Which of 13 crystals of four elements has a band gap of 1.485 eV, within 0.100 eV? Calculations with SCAN in GPAW 26.7.0 answer this, one candidate at a time. The crystal structures used here had been relaxed beforehand with PBE. Each candidate's mean atomic mass is known beforehand, as the following table shows.

| candidate | mean atomic mass (u) |
|---|---|
| Li6LaYBi4 (P2/m) | 92.1 |
| Zn2BeHgS4 (P3m1) | 58.6 |
| Sr2TiSnO6 (Fm-3m) | 43.8 |
| NaCu4SO3 (P3m1) | 39.7 |
| Ga2InSbAs2 (P3m1) | 87.6 |
| Al3CoNiIr (P3m1) | 65.1 |
| Ga2InAs2P (P3m1) | 72.5 |
| ZrHfSi2O8 (I-4) | 37.8 |
| YOs2ReSi2 (Cmmm) | 118.6 |
| HgPbSeS (R3m) | 129.7 |
| AlGa2As2P (I-4m2) | 57.9 |
| MgZnSeS (R3m) | 50.2 |
| Ba2ZnMoO6 (Fm-3m) | 53.2 |

Earlier results for crystals of four elements show that those with a higher mean atomic mass mostly have a smaller band gap. This guides the choice among the candidates.

The first candidate is ZrHfSi2O8, whose band gap comes out as 4.813 eV.

Since the result exceeds the target, we turn to a higher mean atomic mass and take Li6LaYBi4, with 92.1 u, which gives 0.000 eV.

On a linear estimate from the last two results, the target corresponds to a mean atomic mass of roughly 75.3 u. The closest remaining candidate is Ga2InAs2P, at 72.5 u, which yields 0.413 eV.

Being too low, this points towards a lower mean atomic mass. The candidate Ba2ZnMoO6, with a mean atomic mass of 53.2 u, gives 2.553 eV.

A linear estimate through the last two points gives a mean atomic mass of about 62.8 u for the target. The remaining candidate closest to this is Al3CoNiIr, with 65.1 u, and the calculation gives 0.000 eV.

The last two results, read as a straight line, place the target at a mean atomic mass of about 58.2 u. This points to AlGa2As2P, the nearest of the remaining candidates at 57.9 u, which gives 1.459 eV.

With this value inside the tolerance, the crystal in question has been found.